Search among crystals of space group I-4m2 for a target maximum zone-centre phonon frequency without LO shift

The question is which of 14 crystals of space group I-4m2 has a maximum zone-centre phonon frequency without LO shift equal to 989.8 cm⁻¹ to within 20.0 cm⁻¹. Candidates are calculated one after another with r2SCAN, using the unnamed code. The following table gives the mean atomic mass of every candidate, which is available in advance.

```
candidate    mean atomic mass (u)
Zr2HfTiN4                    58.1
VMoC                         53.0
TiSnO4                       38.4
PdSiGe                       69.0
MgCd2Se2S                    73.2
Ti2Mo2CN                     52.3
AlGa4P5                      46.1
Cu2AgPt                     107.5
Mg2Zn2CdTe5                  93.0
Ti2SiGeO8                    27.0
TiMoC                        51.9
Zn3Cd2SeS4                   62.8
AlGa4Sb5                     91.5
MgZn4S5                      44.6
```

In earlier results for crystals of space group I-4m2, crystals with a higher mean atomic mass mostly had a lower maximum zone-centre phonon frequency without LO shift, and this is used to direct the search.

For VMoC, the first crystal calculated, the maximum zone-centre phonon frequency without LO shift comes out as 783.2 cm⁻¹.

Below target. Selecting a lower mean atomic mass: TiSnO4, mean atomic mass 38.4 u, result 780.5 cm⁻¹.

The value for TiSnO4 deviates from the trend expected from its mean atomic mass. Factors other than mean atomic mass evidently contribute. The search goes on. To raise the result, Ti2SiGeO8 is chosen, whose mean atomic mass is lower (27.0 u). Its value is 979.7 cm⁻¹.

This crystal is the one sought, and the search ends.